At which thickness of a film with (010) faces does the band gap of Mg2SeS (Pmmn) come to 2.432 eV, within 0.030 eV? We settle this by calculations with PBEsol in VASP 6.6.1. Calculations are available only at the following settings: 5.3, 10.6, 16 and 21.3 Å.

The first run, at 16 Å, gives 1.919 eV. Since the result is too low and one point says nothing about the trend, we add a run at 21.3 Å. It gives 1.879 eV.

Going in the opposite direction, to 5.3 Å, gives 2.421 eV, since the last step had led away from the target. With that, the target is met within the tolerance, and the search ends.